For ZnTe (zinc blende), the question is which share of Zn replaced by Hg yields a lattice parameter a of 6.472 Å within 0.020 Å. Calculations with PBE, carried out in ABINIT 10.8.3, provide the answer. No settings other than 0, 25, 50 and 75 % were considered in the runs.

A first calculation at 75 % gives a value of 6.533 Å. A value that is too high at the very end of the range leaves only one direction open. The search accordingly moves to 25 %, where the result is 6.298 Å. Because the target falls between the results at 25 % and 75 %, the next choice is 50 %, lying in between, which returns 6.415 Å. Between the adjacent settings 50 % and 75 %, the results enclose the target of 6.472 Å, but each lies outside the tolerance, so no setting qualifies. The closest result, 6.415 Å, comes from 50 %. A linear estimate puts the crossing at about 62 %.

For reference, all of these runs are collected in the following table in the order they were made.

| share replaced (%) | a (Å) |
|---|---|
| 75 | 6.533 |
| 25 | 6.298 |
| 50 | 6.415 |